# A target Fermi velocity for ZrMoN2 (R-3m): search over the pressure

The task is set for ZrMoN2 (R-3m). At which pressure does its Fermi velocity come to 5.077 ×10⁵ m/s, within 0.020 ×10⁵ m/s? Calculations with PBE in CP2K 2026.2 are used to answer this. For the structures, an earlier relaxation with r2SCAN was used. No settings other than 0, 5, 10 and 20 GPa can be used for the runs.

The starting point is 0 GPa. There, 4.899 ×10⁵ m/s is found. Too low a value was returned by the first run. That run had been made at an extreme setting. For this reason the remaining candidates all lie on one side, and 5 GPa is taken next. The result is 4.989 ×10⁵ m/s.

The last two runs are joined by a straight line. It meets the target at about 9.9 GPa. At 10 GPa, the nearest setting, 5.076 ×10⁵ m/s is found. This lies within the tolerance of the target. The search is finished after three runs.